Using GPAW with PBEsol, the workflow calculates the substitution energy of 12 point defects in crystals that contain ruthenium one by one until it finds a value of 0.4 eV, within 0.1 eV. The table below lists the change in volume per atom of each candidate, as known from earlier calculations.

| candidate | crystal structure | defect | change in volume (%) |
|---|---|---|---|
| RuGe | P2_13 | In-doped, cell of 32 atoms | 1.80 |
| NbAlRu2 | Heusler | Ti-doped, cell of 32 atoms | -0.55 |
| RuAs2 | Pnnm | Sn-doped, cell of 24 atoms | 1.80 |
| RuSi | CsCl type | As-doped, cell of 32 atoms | 0.78 |
| Ru4Si3Ge | R3 | Al-doped, cell of 32 atoms | -0.24 |
| Ni2Ir3RuSi3 | P3m1 | Ag-doped, cell of 36 atoms | 0.92 |
| NiRuSi2 | P4/mmm | Ir-doped, cell of 32 atoms | 0.35 |
| RuSb2 | Pnnm | Bi-doped, cell of 24 atoms | 0.73 |
| Al4CoPtRu2 | P4/mmm | Fe-doped, cell of 32 atoms | -0.80 |
| Ru4AsP | P4mm | Sn-doped, cell of 24 atoms | 1.74 |
| LaCeRu4 | F-43m | Y-doped, cell of 24 atoms | 0.01 |
| Ru | fcc | Au-doped, cell of 27 atoms | 0.99 |

For point defects in crystals that contain ruthenium, a larger change in volume per atom has mostly been found together with a higher substitution energy in earlier results. The search uses this to decide which candidate to calculate next. For Au-doped Ru, the first crystal calculated, the substitution energy is 0.6 eV. This is too high, so the next candidate should have a smaller change in volume per atom. The choice is As-doped RuSi, whose change in volume per atom is 0.78 %, and it gives 1.6 eV. For As-doped RuSi the value moved away from the target, which the rule of thumb did not predict. The change in volume per atom therefore does not decide the outcome alone, and the search continues. Since the result lies above the target, a crystal with a smaller change in volume per atom is taken next: Ti-doped NbAlRu2, at -0.55 %, which gives -0.6 eV. The linear estimate from the last two results is a change in volume per atom of about 0.05 %. Among those left, Y-doped LaCeRu4 lies closest (0.01 %) and gives 0.1 eV. A straight line through the last two results puts the target at a change in volume per atom of about 0.25 %. Of the remaining candidates, Ir-doped NiRuSi2 comes closest with 0.35 %, and it gives 0.4 eV. This crystal is therefore the one the search was looking for, and the search ends after five runs.